The task is to find the biaxial strain in the (10-10) plane at which Cs6Br4O (R-3c) has a density of 4.22 g/cm³, within 0.01 g/cm³. The runs use PBEsol in VASP. Runs can be done only at -2.25, -1.5, -0.75 and 0 %.

A first calculation at 0 % yields 4.11 g/cm³. The value so far is too low. Since stretching a crystal usually lowers its density, the next setting is -0.75 %, which gives 4.15 g/cm³. From the last two runs, a linear estimate gives about -2.06 %. Of the settings available, -2.25 % is nearest: 4.22 g/cm³. The search therefore ends here, after three runs, with a result close enough to 4.22 g/cm³.